## Screening crystals of three elements for a chosen value of effective hole mass

Among 10 crystals of three elements, I searched for one with an effective hole mass of 0.470 mₑ, to within 0.050 mₑ, calculating candidates one by one with LAK in VASP. Earlier calculations give the following band gap for the candidates:

```
candidate  structure  band gap (eV)
AlIn3As4          Pm           0.73
Si3SnO8         Immm           4.72
Zr3GeO8         Pmmm           2.00
Al4GaAs5          Cm           1.97
LuScO3           R3m           3.48
PbSb2O6        P-31m           2.85
LiAlSe2          R3m           1.50
Al6P5N          P31m           2.28
Si3Ge5Sn2      I-4m2           0.54
MgSnO2        P2_1/m           2.46
```

Earlier results for crystals of three elements show that those with a larger band gap mostly have a larger effective hole mass. I use this to guide the choice.

My first calculation is for Al4GaAs5. The result is 0.254 mₑ.

That is too low, so I take a crystal with a larger band gap: Al6P5N, with 2.28 eV. It gives 0.479 mₑ.

The result is close enough to 0.470 mₑ, which makes this the crystal I was after.